**Finding a crystal with a chosen band gap among crystals of space group R-3**

The search covers 11 crystals of space group R-3. Its aim is a band gap of 5.9 eV, within 0.2 eV. Each step is one calculation with PW91 in FLEUR. The crystal structures had been relaxed beforehand with PBE. The mean atomic mass of each candidate is already known. The table lists it.

```
candidate  mean atomic mass (u)
Mn5CuSe6                   67.7
Na2TaNbO6                  41.6
HfSn3O8                    55.2
MgSiO3                     20.1
FeCo3S8                    40.8
PdPt3Bi8                  197.0
Ba2LaIrO6                  70.2
TaAg2SbO6                  61.4
LiTaO3                     47.2
MgGeO3                     29.0
SiSn3O8                    42.7
```

Earlier results for crystals of space group R-3 show a trend. Those with a higher mean atomic mass mostly have a smaller band gap. This guides the choice of candidate.

For MgGeO3, the first candidate, the band gap is 3.7 eV. A result that is too low calls for a lower mean atomic mass. The candidate MgSiO3 has 20.1 u. It yields 5.8 eV. This result meets the target of 5.9 eV. The search ends with this crystal.